The task is to find, among 10 crystals of space group I4/mmm that contain silver, a crystal with a bulk modulus of 117.12 GPa, within 6.00 GPa. Candidates are calculated one after another with PBEsol in the unnamed plane-wave code.

The formation energy of each candidate is known from earlier calculations and is listed in the following table.

<table>
<tr><th>candidate</th><th>formation energy (eV/atom)</th></tr>
<tr><td>Li2In5Ag</td><td>−0.17</td></tr>
<tr><td>Ti2AlAg</td><td>−0.20</td></tr>
<tr><td>CsAgO</td><td>−0.79</td></tr>
<tr><td>Zn3AgPt4</td><td>−0.39</td></tr>
<tr><td>YAg2P2</td><td>−0.51</td></tr>
<tr><td>Cu2AgAu</td><td>0.01</td></tr>
<tr><td>Cu5Ag3</td><td>0.11</td></tr>
<tr><td>Ag8Sn</td><td>−0.02</td></tr>
<tr><td>AlAg8</td><td>−0.05</td></tr>
<tr><td>NiAgRu2</td><td>0.50</td></tr>
</table>

The choice is guided by earlier results for crystals of space group I4/mmm that contain silver, which show that those with a higher formation energy mostly have a higher bulk modulus. The calculation for Cu5Ag3, the first candidate, yields 144.32 GPa. The value is above the target, which points to a lower formation energy. Accordingly, AlAg8 (formation energy −0.05 eV/atom) is calculated and gives 119.53 GPa. Since this is within the tolerance, this crystal is the one that was looked for.